**Minimum direct gap as a selection criterion within films with (100) faces that contain tellurium**

We searched 11 films with (100) faces that contain tellurium for one with a minimum direct gap of 1.600 eV, to within 0.050 eV. Candidates were calculated one after the other with PBE in Quantum ESPRESSO. Earlier calculations give the mean nearest-neighbour distance of every candidate. These values are collected in the table below.

\begin{tabular}{lrrr}
\hline
candidate & crystal structure & film & mean nearest-neighbour distance (Å) \\
\hline
Ba4In2Te2S5(100) & P4/mbm & 4.2 Å & 2.75 \\
Cd4HgTe5(100) & Imm2 & 4.7 Å & 2.79 \\
MgCd4Te5(100) & Imm2 & 7.0 Å & 2.81 \\
RbCuTe(100) & P4/nmm & 7.1 Å & 2.88 \\
SrCdGeTe4(100) & P-42m & 4.2 Å & 2.77 \\
Pb5Te2Se3(100) & C2/m & 12.9 Å & 2.99 \\
Cd2HgTe2Se(100) & I-4m2 & 6.9 Å & 2.74 \\
Pb4TeS3(100) & C2/m & 21.3 Å & 2.86 \\
Zn4CdTe5(100) & I-4m2 & 4.4 Å & 2.62 \\
Zn5TeSe2S2(100) & I-4m2 & 6.1 Å & 2.40 \\
Zn5TeSe4(100) & I-4m2 & 4.1 Å & 2.42 \\
\hline
\end{tabular}

In earlier results for films with (100) faces that contain tellurium, the mean nearest-neighbour distance and the minimum direct gap mostly move in opposite directions, so that a larger mean nearest-neighbour distance goes with a smaller minimum direct gap. We use this to pick candidates. Starting with Cd4HgTe5(100), we obtain a minimum direct gap of 1.741 eV. Since the result is too high, we moved to a larger mean nearest-neighbour distance and calculated Pb4TeS3(100) (2.86 Å), obtaining 0.818 eV. A linear estimate from the last two results places the target near a mean nearest-neighbour distance of 2.80 Å. The closest remaining candidate is MgCd4Te5(100), at 2.81 Å, which gives 1.629 eV. This crystal therefore meets the requirement, and no further candidates need to be calculated.